### Which of the crystals that contain silicon has the wanted minimum direct gap

Here we look for a crystal among 13 crystals that contain silicon with a minimum direct gap of 2.88 eV, within 0.20 eV, calculating the minimum direct gap with vdW-DF-cx in VASP candidate by candidate.

Earlier calculations already give the mean nearest-neighbour distance for every candidate, as listed here.

```
candidate,structure,mean nearest-neighbour distance (Å)
Si3Ge5Sn2,Imm2,2.4626
SiS2,CdI2 type,2.3114
SiSn,zinc blende,2.6104
HfTiSi2C4,P3m1,1.9518
SiSe2,CdI2 type,2.4757
Si5Ge6Sn,Cm,2.4290
SiO2,CdI2 type,1.8025
HfSi2GeO8,Imm2,1.8112
SiC,zinc blende,1.8917
Si2GeSn3N8,Cm,1.9221
Hf5SiN8,R-3m,2.0331
SiSn,wurtzite,2.6054
SiGe5N8,R-3m,1.9276
```

In earlier results for crystals that contain silicon, the ones with a larger mean nearest-neighbour distance mostly had a smaller minimum direct gap. This serves as a guide for the search.

Starting with SiSn (zinc blende), the calculation gives 0.55 eV. That is too low, so the next candidate has a smaller mean nearest-neighbour distance: SiS2, with 2.3114 Å. It gives 1.96 eV. A straight line through the last two results puts the target at a mean nearest-neighbour distance of about 2.1163 Å. Of the candidates left, Hf5SiN8 comes nearest, at 2.0331 Å, and gives 1.24 eV. Hf5SiN8 breaks the rule of thumb, moving away from the target. So the mean nearest-neighbour distance is only a rough guide, and the search goes on from here. To bring the value up, a crystal with a smaller mean nearest-neighbour distance is needed. HfSi2GeO8, with a mean nearest-neighbour distance of 1.8112 Å, gives 2.81 eV. So this is the crystal in question, and the search stops after four runs.